Our task is to find a crystal. It should have a band gap of 0.451 eV, within 0.040 eV. The candidates are 13 crystals that contain germanium, and we calculate them one by one with rVV10 in the unnamed plane-wave code.

We already know the formation energy for every candidate from earlier calculations. Here they are.

```
candidate     structure  formation energy (eV/atom)
SnGeSiC             R3m                       0.217
GeSnSb4S8          C2/m                      -0.398
GeAs2Te2S2          R3m                      -0.133
Si4Ge2PbC3         P3m1                       0.159
GeSnBi4Te8         C2/m                      -0.219
Ga3Ge2             R-3m                       0.148
GeSnS3           P2_1/c                      -0.522
Si4Ge4Pb3C3         R3m                       0.489
ScGeSnSbSeS4       P3m1                      -0.798
SiGeSn2O8          Immm                      -1.914
NbSi3Ge2C2         P3m1                       0.206
PtGeSe2            P4mm                      -0.032
ZnGeO2           P2_1/m                      -1.250
```

Earlier results for crystals that contain germanium show a trend. Those with a higher formation energy mostly have a smaller band gap. We use this to guide our choice.

1. The search starts at GeSnS3. There the band gap is 1.172 eV.
2. The value lies above the target. The next candidate should have a higher formation energy. Si4Ge4Pb3C3 has 0.489 eV/atom, and it gives 0.000 eV.
3. A linear estimate from the last two results places the target near a formation energy of 0.100 eV/atom. The closest remaining candidate is Ga3Ge2, at 0.148 eV/atom, giving 0.000 eV.
4. This falls short of the target. Next we look for a lower formation energy. We take GeSnSb4S8, whose formation energy is -0.398 eV/atom. It yields 0.354 eV.

This search ends without finding the wanted crystal. The results so far narrow the formation energy down to a range. The search rule narrows it in the same way. That range runs from -0.522 eV/atom to -0.398 eV/atom. No untried candidate has a formation energy inside it. The closest we came was GeSnSb4S8, at 0.354 eV.